Searching crystals that contain caesium for a target band gap

Here there are 11 crystals that contain caesium, and the goal is the one whose band gap comes to 1.6 eV, within 0.2 eV. Each candidate is calculated separately with PBE+D3, using PySCF. The starting point is a set of structures relaxed with PBEsol, a different method from the one behind these results. We already know the mean atomic mass of all the candidates:

```
candidate,mean atomic mass (u)
CsPbBr3 (cubic perovskite),115.96
CsPbCl3 (cubic perovskite),89.29
CsPbBr3 (I4/mcm),115.96
CsPbBr3 (Pnma),115.96
Cs3KBr4 (Pm-3m),94.68
CsKBr2 (P4/mmm),82.95
CsPbI3 (cubic perovskite),144.16
CsSnI2Br (P4/mmm),117.06
CsBr (rock salt),106.41
CsK3Br4 (Pm-3m),71.23
Cs2SnI6 (Fm-3m),127.33
```

We lean on earlier results for crystals that contain caesium here, which show that those with a higher mean atomic mass mostly have a smaller band gap. Our first pick is CsBr. It comes out at 4.6 eV. The result is too high, so a crystal with a higher mean atomic mass comes next: Cs2SnI6, with a mean atomic mass of 127.33 u. It gives 0.0 eV. Following a straight line through the last two results lands at a mean atomic mass near 120.05 u. CsSnI2Br, at 117.06 u, is the nearest remaining match, and it gives 0.1 eV. We're below the target, so we pick CsPbBr3 (cubic perovskite), whose mean atomic mass of 115.96 u is lower. That gives 1.7 eV. That settles it: this crystal is the one we were looking for.